Screening crystals of two elements for a chosen density

We search 12 crystals of two elements for one with a density of 10.0 g/cm³, within 0.6 g/cm³. Each candidate is calculated separately with SCAN in VASP.

The table lists the known mean atomic mass of every candidate.

```
candidate         mean atomic mass (u)
PO2 (fluorite)                    21.0
Al3Ru2 (P-3m1)                    56.6
PdPt (P4/mmm)                    150.8
KI (rock salt)                    83.0
Si5C (P3m1)                       25.4
GeSe (R3m)                        75.8
Si13Ge (R3)                       31.3
ZrO2 (fluorite)                   41.1
WMo (CsCl type)                  139.9
IrRu (P-3m1)                     146.6
Si13C (R3)                        26.9
NbRu (CsCl type)                  97.0
```

For crystals of two elements, those with a higher mean atomic mass mostly have a higher density. We use this to choose the next candidate.

The first candidate is ZrO2. Its density comes out as 6.2 g/cm³. This is too low, so we pick a crystal with a higher mean atomic mass: GeSe, at 75.8 u. It gives 5.5 g/cm³. This breaks the rule of thumb: GeSe lands further from the target. The mean atomic mass is only a rough guide. The search goes on. Since the result is too low, the next candidate has a higher mean atomic mass: NbRu, at 97.0 u, giving 10.2 g/cm³. This is the crystal we wanted. We stop here.